The task is to pick, from 10 crystals of three elements, a crystal with a band gap of 0.45 eV within 0.09 eV. We calculate the band gap with MS-B86bl in VASP 6.6.1, one candidate at a time. Before these calculations, all structures were relaxed with r2SCAN+D3(BJ).

We already know the mean atomic mass of every candidate, as the table below shows.

| candidate | mean atomic mass (u) |
|---|---|
| GaInO3 (Cmc2_1) | 46.5 |
| Hf3TiTe8 (R-3m) | 133.7 |
| ZrTeSe2 (Pm) | 94.2 |
| TiNbSe (P4/nmm) | 73.2 |
| Zr2Te3Se (P-3m1) | 107.4 |
| ZrTeS2 (Pm) | 70.7 |
| H2Se6C7 (P-1) | 37.3 |
| GaInS3 (Cmc2_1) | 56.1 |
| GaSeBr7 (Pc) | 78.7 |
| Te6H2C7 (P-1) | 56.8 |

In earlier results for crystals of three elements, the mean atomic mass and the band gap mostly move in opposite directions, those with a higher mean atomic mass having a smaller band gap. We follow this trend in choosing. We begin with ZrTeS2, which gives 0.00 eV. The value lies below the target, so the next candidate should have a lower mean atomic mass. We choose Te6H2C7 (56.8 u) and obtain 0.40 eV. The result agrees with 0.45 eV within the tolerance, so this is the crystal that was sought.